For AgNO2 (Imm2), the band gap should reach 1.25 eV, within 0.01 eV. The task is to find the strain along [100] under uniaxial stress at which this happens. Each run is an rVV10 calculation in the unnamed plane-wave code. Results can be computed for -1.2, 0, +1.2 and +2.4 %, but not for any other setting.

The first calculation is at 0 %. The result is 1.22 eV. The first result is too low. It is not yet clear which way to go. To find out, a run at -1.2 % follows. It gives 1.18 eV. A linear estimate from the last two runs puts the target near +0.9 %. The closest setting I can use is +1.2 %. The result there is 1.25 eV. The result matches 1.25 eV within the tolerance. So the search stops after three runs.

The table below lists all runs described above, in the order they were made.

| strain (%) | band gap (eV) |
|---|---|
| 0 | 1.22 |
| -1.2 | 1.18 |
| 1.2 | 1.25 |